### A search over strain along [1-100] under uniaxial stress for a target maximum zone-centre phonon frequency without LO shift of AlP (wurtzite)

This section searches for the strain along [1-100] under uniaxial stress that brings the maximum zone-centre phonon frequency without LO shift of AlP (wurtzite) to 438.1 cm⁻¹, within 0.6 cm⁻¹. All runs use PBEsol in the unnamed plane-wave code. Only the settings -2, -1, 0, +1 and +2 % are open to us for calculations.

The first run, at 0 %, gives 433.1 cm⁻¹. The value lies below the target. Since a single run does not tell us the direction, we try -1 % next and obtain 435.7 cm⁻¹.

The last two runs suggest, by a straight line, that the target lies at about -1.9 %. We therefore run at -2 %, the closest available choice, and get 438.3 cm⁻¹. Since the value is within the tolerance, the search ends.